Biaxial strain in the (001) plane as a control parameter for the in-plane stress of Ge2TeS (Cm)

The biaxial strain in the (001) plane at which the in-plane stress of Ge2TeS (Cm) reaches 0.66 GPa, within 0.09 GPa, was determined from r2SCAN calculations performed with VASP. Only the settings -2, -1, +1 and +2 % could be sampled in the calculations.

A first run at -2 % gave -1.12 GPa. The value obtained so far was too low. Since more stretching needs more tensile stress, the search moved to +1 %, which gave 0.49 GPa. A further step in the same direction was taken to +2 %, because the previous one had fallen short. This gave 0.94 GPa. The search ends without a suitable setting. The target of 0.66 GPa lies between the results for the neighbouring settings +1 % and +2 %, but neither of them is within the tolerance. The closest result, 0.49 GPa, is obtained with +1 %. Linear interpolation between the two results places the target at approximately +1.4 %.